Search among crystals that contain silver for a target elastic constant C11

Among 13 crystals that contain silver, we look for one with an elastic constant C11 of 79 GPa within 5 GPa. The elastic constant C11 is calculated for one candidate at a time with LDA in GPAW 26.7.0. The table below gives the formation energy of each candidate. All values come from earlier calculations.

| candidate | structure | formation energy (eV/atom) |
|---|---|---|
| LiAgPtSn | F-43m | −0.45 |
| Li2InAg | F-43m | −0.36 |
| Ag2Se | antifluorite | 0.06 |
| MgAgPdSn | F-43m | −0.43 |
| NbAg3S4 | P-43m | −0.52 |
| HfInAg2 | Heusler | −0.13 |
| LiMgAgSn | F-43m | −0.32 |
| AgAu2Sn | P-6m2 | −0.01 |
| HfAg3C | Pm-3m | 0.87 |
| Ni2AgSn | Heusler | −0.10 |
| Ag3Au | Cu3Au type | −0.05 |
| NiCu2Ag | P4/mmm | 0.12 |
| InAg3 | Cu3Au type | −0.06 |

Earlier results for crystals that contain silver show that those with a higher formation energy mostly have a higher elastic constant C11. This guides the choice among the candidates.

The first candidate is InAg3, with an elastic constant C11 of 140 GPa. The result is above the target. A lower formation energy is chosen next: LiAgPtSn, with −0.45 eV/atom, which gives 126 GPa. The value lies above the target. The next choice is NbAg3S4, with a lower formation energy of −0.52 eV/atom. It gives 77 GPa. This crystal meets the target within the tolerance. The search is complete.